Sought is a crystal among 11 crystals that contain niobium whose quasiparticle mass enhancement lies within 0.04 of 2.06. Calculations use PBEsol+DMFT in w2dynamics, one candidate after another. The crystal structures were relaxed beforehand with another method, PBEsol. DMFT describes the paramagnet at 600 K.

Earlier calculations give the following values of maximum instantaneous d-shell moment for the candidates.

```
candidate           max. instantaneous moment of a d shell (μB)
CsNbCl3 (P6_3/mmc)                                         1.67
NbV3 (P4/mmm)                                              1.96
Nb2S5 (C2/m)                                               1.65
Nb2C (CdI2 type)                                           1.68
NbGaN2 (P3m1)                                              1.63
TaNb3Fe12 (Im-3m)                                          1.90
NbVN2 (P3m1)                                               1.76
Nb3Co4Ag (R-3m)                                            1.75
TiNb2Co4Ag (R-3m)                                          1.75
TaNbFe6 (P4/mmm)                                           1.90
NbGe3O8 (Cmmm)                                             1.43
```

For crystals that contain niobium, earlier results suggest that a larger maximum instantaneous d-shell moment mostly comes with a larger quasiparticle mass enhancement. The candidates are picked with this in mind. For CsNbCl3, the first candidate, the calculation gives 1.41. To bring the value up, TaNb3Fe12 is taken next, since its maximum instantaneous d-shell moment is larger (1.90 μB). The result is 2.10. That matches the target of 2.06, and the search stops after two runs.